## Adjusting biaxial strain in the (001) plane to reach a chosen volume per atom in HfWO5 (Pmm2)

Question: at which biaxial strain in the (001) plane does the volume per atom of HfWO5 (Pmm2) reach 14.010 Å³, within 0.030 Å³? Calculations with PBEsol in VASP 6.6.1 are used to find out. We can set up runs at -1, 0, +1 and +2 % and at no other setting.

Run 1, at +1 %, yields 14.260 Å³.

Stretching a crystal usually gives it more volume. With the value too high, that points to 0 % as the next setting. Result: 14.026 Å³.

This meets the target of 14.010 Å³. Search ends.